Target: a substitution energy of 7.89 eV, within 0.30 eV, among 11 point defects in crystals that contain aluminium. Candidates are computed in turn with r2SCAN+D3(BJ)-ATM in the unnamed plane-wave code.

The table lists the change in volume per atom of each candidate, as known from earlier calculations.

| candidate | crystal structure | defect | change in volume (%) |
|---|---|---|---|
| AlCu2BS4 | I-4 | Zn-doped, cell of 32 atoms | 0.296 |
| Al2GaInAsP3 | Cm | Cd-doped, cell of 48 atoms | 0.779 |
| LaAlO3 | R-3c | W-doped, cell of 40 atoms | 3.071 |
| Sr3Al2O6 | I4/mmm | P-doped, cell of 44 atoms | 4.205 |
| AlN | wurtzite | O-doped, +2.4% biaxial strain in the (0001) plane, cell of 48 atoms | 0.522 |
| MgAl2O4 | Cmcm | H-doped, cell of 70 atoms | 0.627 |
| TiAl3 | Cu3Au type | Nb-doped, cell of 32 atoms | 0.216 |
| Al4SbAsP2 | R3m | Te-doped, cell of 32 atoms | −0.501 |
| MgAlInSe4 | I-4 | Ge-doped, cell of 56 atoms | 0.371 |
| LiZrAlPd | F-43m | Na-doped, cell of 32 atoms | 1.165 |
| AlAgO2 | Pna2_1 | P-doped, cell of 32 atoms | 3.522 |

Earlier results for point defects in crystals that contain aluminium show that a larger change in volume per atom mostly goes with a higher substitution energy, which guides the choice. First up is Nb-doped TiAl3, at 0.40 eV. Since the result falls short of the target, the next candidate is chosen with a larger change in volume per atom. This is P-doped Sr3Al2O6, with a change in volume per atom of 4.205 %, and its calculation yields 7.96 eV. This crystal is the one the search was looking for.